Target: a change in volume per atom of 2.584 %, within 0.200 %, among 15 bismuth-doped crystals. Candidates were calculated one by one with PBEsol in VASP. Earlier calculations give the distance to the site's neighbours of each candidate:

```
candidate,crystal structure,defect,mean distance to neighbours (Å)
Si2GeSnC2,I-4m2,"Bi-doped, cell of 30 atoms",2.276
TaNb2Ru2W,P4mm,"Bi-doped, cell of 24 atoms",2.823
Si3Ge,R3,"Bi-doped, cell of 24 atoms",2.680
TiSnPb2O6,R3m,"Bi-doped, cell of 30 atoms",2.246
CaPbS2,R-3m,"Bi-doped, cell of 28 atoms",3.073
Hf2Nb2CN3,Pm,"Bi-doped, cell of 32 atoms",2.374
Ge3N4,P6_3/m,"Bi-doped, cell of 28 atoms",2.147
Si3Ge3N8,Imm2,"Bi-doped, cell of 28 atoms",2.108
La3FeO6,R3,"Bi-doped, cell of 40 atoms",2.353
TaNb2N3,P-6m2,"Bi-doped, +1.5% biaxial strain in the (0001) plane, cell of 24 atoms",2.419
MgCd2Te2Se,P3m1,"Bi-doped, cell of 24 atoms",2.822
ZrSiO4,I4_1/amd,"Bi-doped, cell of 48 atoms",2.037
Si5Ge6Sn,Pmm2,"Bi-doped, cell of 24 atoms",2.762
Ag2Te,P2_1/c,"Bi-doped, cell of 24 atoms",2.956
Sn2TiO4,P4_2/mbc,"Bi-doped, cell of 28 atoms",2.286
```

Among earlier results for bismuth-doped crystals, those with a larger distance to the site's neighbours mostly have a smaller change in volume per atom, which guides the choice here. Starting with Bi-doped Si3Ge3N8, we obtain 5.614 %. That is too high, so next is a crystal with a larger distance to the site's neighbours: Bi-doped Si3Ge, at 2.680 Å. It gives 2.731 %. This crystal matches the target of 2.584 %, and the search stops.